Our target is an in-plane stress of −0.93 GPa for CaZnCdSb2 (P3m1), with a tolerance of 0.20 GPa. The quantity to vary is the biaxial strain in the (0001) plane. Calculations are done with PBE in VASP. The calculations are limited to the settings -2, -1, +1 and +2 %.

We begin at −2 %. The result is −1.88 GPa.

Physics helps here: more stretching needs more tensile stress. The current value is too low. So we move to +1 %. Its result is 0.78 GPa.

From the last two points, a straight line predicts the target at roughly −0.9 %. We choose −1 %, which is closest. The result is −0.87 GPa.

The tolerance is met. The search took three runs.